Which of 11 films with (100) faces that contain oxygen reaches an ionisation energy of 6.967 eV, to within 0.100 eV? Candidates are calculated in turn with PBEsol in GPAW 26.7.0.

Values of the mean nearest-neighbour distance, known from earlier calculations, are given for each candidate in the table below.

```
candidate       crystal structure    film  mean nearest-neighbour distance (Å)
AlInO3(100)                  C2/m  12.6 Å                                1.854
BaZnSO(100)                  Cmcm   5.9 Å                                2.208
SiGeN2O(100)                 P2_1  19.2 Å                                1.700
Ti2CO2(100)                 I-4m2   9.8 Å                                1.884
ZrGeO4(100)                 I-4m2   7.6 Å                                1.876
SrCu2O3(100)                 Pmmn   7.9 Å                                1.982
BaSeO3(100)                P2_1/m   8.9 Å                                1.905
SiO2(100)                  C222_1  13.0 Å                                1.605
BaCaZr2O6(100)               Imm2   8.8 Å                                2.100
MgGeO3(100)                  C2/m  16.0 Å                                1.873
SrTiO3(100)                I4/mcm   8.2 Å                                1.997
```

Earlier results for films with (100) faces that contain oxygen show that those with a larger mean nearest-neighbour distance mostly have a lower ionisation energy, and this guides the choice of candidates. The first candidate is Ti2CO2(100), with an ionisation energy of 4.363 eV. The value is too low, which points to a smaller mean nearest-neighbour distance. The next candidate, SiO2(100) at 1.605 Å, gives 6.972 eV. The search therefore ends here, with this crystal as the one sought.